I want the strain along the line at right angles to a shortest lattice vector under uniaxial stress that brings the mean nearest-neighbour distance of NbSbC2 (single layer) to 2.0901 Å, within 0.0005 Å, and I find it through PBEsol calculations in VASP. Calculations can be run at -2.4, -1.2, 0, +1.2 and +2.4 %, but not at values in between or beyond these.

My first run is at +1.2 % and gives 2.0888 Å.
At this point the result was too low. It is known that stretching a crystal usually moves its atoms apart, so the next run used +2.4 % and gave 2.0900 Å.
With that, the target is met and no further runs are needed.